Tuning the in-plane stress of GaAs (wurtzite) through the biaxial strain in the (0001) plane

The aim of this part of the work was to locate the biaxial strain in the (0001) plane for which the in-plane stress of GaAs (wurtzite) equals -2.1 GPa within a tolerance of 0.2 GPa. The calculations were carried out with GFN1-xTB in tblite 0.8.0. Since runs are possible only at -1.5, -0.75, +0.75 and +1.5 %, the answer is restricted to these values.

We began at +0.75 %, where the calculation yields 0.9 GPa.

It is known that more stretching needs more tensile stress. As the current result was too high, this pointed to -0.75 % as the next setting, and the run there gave -0.9 GPa.

From a linear estimate through the previous two runs, the target should lie at about -1.75 %. The closest setting that can be used is -1.5 %, and it gives -2.0 GPa.

The result is thus within the tolerance, and the search concluded after three runs in total.